## Finding the share of Al replaced by Ga that gives Al3InO6 (R3) a chosen Young's modulus

The task: find the share of Al replaced by Ga at which Al3InO6 (R3) has a Young's modulus of 259.5 GPa, give or take 4.0 GPa. Calculations with PBE, run in the unnamed plane-wave code, will answer it. You cannot pick any value you like here. Runs are possible at 0, 33.3, 66.7 and 100 %, and at no other settings.

As a first run, we take 66.7 %. This gives 213.5 GPa. This value is below the target, and one point alone does not show the direction to move. A second run at 100 % gives 196.3 GPa.

The result got worse, which means the direction was wrong. A run at 33.3 %, on the other side, gives 257.5 GPa. Since this lies within the tolerance, no further runs are needed.